For W2C (Pbcn), the strain along [001] under uniaxial stress was sought at which the density equalled 16.74 g/cm³ to within 0.01 g/cm³. The runs used PET-MAD-S 1.6 in UPET. The set of settings at which runs could be made was restricted to 0, +0.8, +1.6 and +2.4 %.

The first run, at 0 %, gave 16.87 g/cm³. The current value was too high, and stretching a crystal usually lowers its density. Accordingly, +1.6 % was chosen as the next setting. Its run gave 16.78 g/cm³. A linear estimate from the last two runs put the target at about +2.31 %, so the next run was made at the nearest available setting, +2.4 %. It gave 16.74 g/cm³. This was within the tolerance of the target, and the search ended after three runs.